One candidate at a time, r2SCAN+rVV10 calculations in the unnamed code give the density of states near the Fermi level of 10 films with (001) faces, until one reaches 0.32 states/eV per atom within 0.02 states/eV per atom.

Earlier calculations give the mean nearest-neighbour distance of each candidate:

| candidate | crystal structure | film | mean nearest-neighbour distance (Å) |
|---|---|---|---|
| Th2BiSb(001) | – | 13 Å, Bi at the surface | 3.17 |
| NiPdSiGe(001) | P2_1/m | 6.0 Å | 2.34 |
| Hf2Cd(001) | I4/mmm | 13.7 Å | 3.05 |
| Th2SnSb(001) | – | 13 Å, Sn at the surface | 3.14 |
| Ga4Ni3(001) | C2/m | 13.7 Å | 2.37 |
| NiSn(001) | Pnma | 8.7 Å | 2.52 |
| Hf2TiC3(001) | I4/mmm | 13.5 Å | 2.19 |
| Cu(001) | fcc | 3.6 Å | 2.46 |
| Sr2FeO3(001) | Immm | 12.4 Å | 2.16 |
| ThSb(001) | rock salt | 18.9 Å | 3.13 |

Among films with (001) faces, a larger mean nearest-neighbour distance has mostly gone with a higher density of states near the Fermi level in earlier results, and the search uses this.

We begin with ThSb(001). Its density of states near the Fermi level comes out as 0.74 states/eV per atom. This is too high, so a crystal with a smaller mean nearest-neighbour distance is next: NiSn(001), with 2.52 Å. It gives 0.63 states/eV per atom. Too high. The next candidate should have a smaller mean nearest-neighbour distance, so we take Sr2FeO3(001) (2.16 Å). Its result is 0.20 states/eV per atom. Based on a straight line through the last two values, the target lies at a mean nearest-neighbour distance of approximately 2.26 Å. The closest candidate not yet calculated is Hf2TiC3(001), at 2.19 Å, and its result is 0.13 states/eV per atom. Against the rule of thumb, Hf2TiC3(001) lies further from the target. Other factors than the mean nearest-neighbour distance play a part, and we go on. Since the value falls short of the target, Cu(001) follows, with a larger mean nearest-neighbour distance of 2.46 Å. It yields 0.32 states/eV per atom. Its value matches the target of 0.32 states/eV per atom within the tolerance, so this is the crystal the search looked for.